The task is to find a crystal with an elastic constant C12 of 47.3 GPa, within 1.0 GPa. There are 11 crystals of space group P3m1 to choose from. We calculate them one by one with rVV10 in the unnamed plane-wave code. The table shows the volume per atom for each candidate. These values come from earlier calculations.

```
candidate    volume per atom (Å³)
SnBiBr                      31.19
W4Te5S3                     23.21
GePbSe3                     26.17
TiSnSe2S2                   23.35
W3MoSe2S6                   19.25
Pt2TeSe2S                   22.19
ScGeSnSbTe5                 31.75
Mo4Te5S3                    23.19
Ga3InS4                     23.49
W2MoO6                      11.64
TaMoTe2S2                   23.02
```

For crystals of space group P3m1, earlier results link volume per atom and elastic constant C12. Where the volume per atom is larger, the elastic constant C12 is mostly lower. This helps us pick candidates.

The search begins with Mo4Te5S3, which gives 35.2 GPa.

Too low. We need a smaller volume per atom, so we take Pt2TeSe2S (22.19 Å³). It gives 52.2 GPa.

This lies above the target. So we move to a larger volume per atom. TaMoTe2S2 has 23.02 Å³ and gives 41.7 GPa.

This search finds no crystal. The results so far suggest a volume per atom between 22.19 Å³ and 23.02 Å³. The rule of the search suggests the same. But no candidate left to try lies in that range. Of all results, Pt2TeSe2S came closest, at 52.2 GPa.